Sought: a crystal, out of 12 crystals that contain silicon, whose density is within 0.1 g/cm³ of 3.6 g/cm³. Method: MACE-MPA-0+D3(BJ). Program: MACE. One candidate per run. The mean atomic mass of each candidate is already known:

| candidate | mean atomic mass (u) |
|---|---|
| ZrHfTiSiO8 (P2) | 39.47 |
| ZrSiSe (P4/nmm) | 66.09 |
| Mg3ZnSi2O8 (P-3m1) | 23.03 |
| HfSi3O8 (R3m) | 32.56 |
| ZnAg2SiSe4 (I-4) | 78.14 |
| Rb2Ag2SiGeO6 (C2) | 48.62 |
| HfSiO4 (P-4m2) | 45.10 |
| Si3Sb2O9 (P6_3/m) | 33.70 |
| MgSiN2 (R3m) | 20.10 |
| Mg3ZnSiGeO8 (P3m1) | 26.21 |
| ScNbSiGeO8 (I-4m2) | 30.55 |
| Cd2SiSnO6 (R3) | 46.76 |

The selection uses a trend seen in earlier results for crystals that contain silicon: a higher mean atomic mass mostly comes with a higher density.

The search begins with ZrSiSe, for which the calculated density is 6.2 g/cm³. Above target, so the next choice is Si3Sb2O9, with a lower mean atomic mass of 33.70 u. It yields 4.0 g/cm³. Linear estimate from the last two points: target at a mean atomic mass of about 27.81 u. Closest remaining candidate: Mg3ZnSiGeO8, at 26.21 u. Result: 4.0 g/cm³. The value is above the target. The next candidate, MgSiN2, has a lower mean atomic mass (20.10 u) and gives 3.1 g/cm³. A straight line through the previous two results gives a mean atomic mass of about 23.49 u for the target. Next is Mg3ZnSi2O8 (23.03 u), the nearest remaining, with 3.6 g/cm³. This meets the target within the tolerance, and the search among the crystals ends here.